How the strain along [001] under uniaxial stress was adjusted to set the uniaxial stress of MgScNO (P4/mmm)

Our goal was a uniaxial stress of -4.02 GPa, within 0.70 GPa, for MgScNO (P4/mmm). The question was which strain along [001] under uniaxial stress gave this, and we found out by calculation with PBEsol in VASP. We restricted ourselves to -2.4, -1.2, +1.2 and +2.4 %, because no calculations could be carried out at any other setting.

As a starting point we chose +2.4 %. The result was 6.39 GPa. We were too high at this stage. Since more stretching needs more tensile stress, we moved to +1.2 %, on the side that should correct this. That run gave 3.43 GPa. The value moved toward the target but did not reach it. We went further to -1.2 %, which gave -3.96 GPa. Since this was close enough to the target of -4.02 GPa, no further runs were needed.